Here I looked for the biaxial strain in the (001) plane that gives ZnGaInTe4 (I-4) a density of 5.7 g/cm³, allowing a deviation of 0.1 g/cm³. All runs used PET-OMat-S in UPET. One thing to be aware of is that the setting cannot be varied freely. Runs are possible at -3, -1.5, 0, +1.5 and +3 % and at no other values.

The first run, at 0 %, gives 5.4 g/cm³. The current result is too low, and stretching a crystal usually lowers its density. Putting those two together, the next setting to try was -1.5 %. It gave 5.5 g/cm³. A straight line through the last two runs reaches the target at about -4.5 %. The nearest setting available is -3 %, which gives 5.7 g/cm³. Since this is within the tolerance, the search is finished, with three runs in total.